Screen of crystals of three elements by density of states at the Fermi level

Using PBEsol in VASP 6.6.1, the density of states at the Fermi level is calculated candidate by candidate until one of the 8 crystals of three elements comes within 0.010 states/eV per atom of 0.537 states/eV per atom. All structures were first relaxed with LDA, and these relaxed structures were used here.

For each candidate, the table gives the mean atomic mass, which is known beforehand.

| candidate | structure | mean atomic mass (u) |
|---|---|---|
| CoAuSn2 | Imm2 | 123 |
| Ga2PtRu | P4/mmm | 109 |
| CuAuSn2 | Imm2 | 124 |
| AgAuSn2 | Imm2 | 136 |
| Ga2IrRu | P4/mmm | 108 |
| Ga2NiRu | P4/mmm | 75 |
| Ga2CoRu | P4/mmm | 75 |
| Fe7CuC2 | P4/mmm | 48 |

Within crystals of three elements, earlier results point to a lower density of states at the Fermi level for those with a higher mean atomic mass, in most cases. This serves as a guide in the search. The search begins with Ga2PtRu, which gives 0.255 states/eV per atom. That is too low, so a crystal with a lower mean atomic mass comes next: Fe7CuC2, with 48 u. It gives 0.536 states/eV per atom. Here the search is complete. This is the crystal that matches 0.537 states/eV per atom.